Screening crystals of four elements for a prescribed minimum direct gap

Which of 15 crystals of four elements has a minimum direct gap of 2.216 eV, within 0.080 eV? Candidates are calculated one at a time with PBEsol in GPAW. The mean atomic mass is available for all candidates and appears in the following table.

```json
[
  {"candidate": "LuScAl2S6 (P2_1/c)", "mean atomic mass (u)": 46.6},
  {"candidate": "CsNaSn2Cl6 (P4/mmm)", "mean atomic mass (u)": 60.6},
  {"candidate": "LaAl2BiO6 (I-42m)", "mean atomic mass (u)": 49.8},
  {"candidate": "Rb2CdPbBr6 (P4/mmm)", "mean atomic mass (u)": 97.0},
  {"candidate": "Na2TaNbO6 (P4/mmm)", "mean atomic mass (u)": 41.6},
  {"candidate": "Mg2ZrSnO6 (I4/m)", "mean atomic mass (u)": 35.5},
  {"candidate": "MgCdGe2P4 (I-4)", "mean atomic mass (u)": 50.7},
  {"candidate": "LuBi2IO4 (P4/mmm)", "mean atomic mass (u)": 98.0},
  {"candidate": "Al2Ga2SbAs3 (Fmm2)", "mean atomic mass (u)": 67.5},
  {"candidate": "CdAg2SiSe4 (I-4)", "mean atomic mass (u)": 84.0},
  {"candidate": "Al3InAs2P2 (Pmm2)", "mean atomic mass (u)": 50.9},
  {"candidate": "CsAuBr2Cl (Cm)", "mean atomic mass (u)": 105.0},
  {"candidate": "Y2CuAgO4 (P-6m2)", "mean atomic mass (u)": 51.7},
  {"candidate": "SrZnSi2O6 (C2/c)", "mean atomic mass (u)": 30.5},
  {"candidate": "SiGe5Sn3C9 (P31m)", "mean atomic mass (u)": 47.5}
]
```

We rely on a trend found in earlier results for crystals of four elements. A higher mean atomic mass there mostly comes with a smaller minimum direct gap. This trend informs which candidate to try.

The first candidate is Rb2CdPbBr6, with a minimum direct gap of 1.791 eV. Too low a result calls for a lower mean atomic mass. The candidate Al2Ga2SbAs3, at 67.5 u, gives 0.680 eV. The rule of thumb fails for Al2Ga2SbAs3, whose result moved away from the target. The mean atomic mass does not account for everything. Since the value is too low, SrZnSi2O6 is taken next for its lower mean atomic mass of 30.5 u. The result is 4.131 eV. A linear estimate gives a mean atomic mass of about 51.0 u. Among the remaining candidates, Al3InAs2P2 comes closest at 50.9 u. It gives 1.267 eV. The result is below the target. A lower mean atomic mass is chosen next: Mg2ZrSnO6, with 35.5 u, which gives 2.219 eV. The crystal therefore meets the target. No further candidates were examined.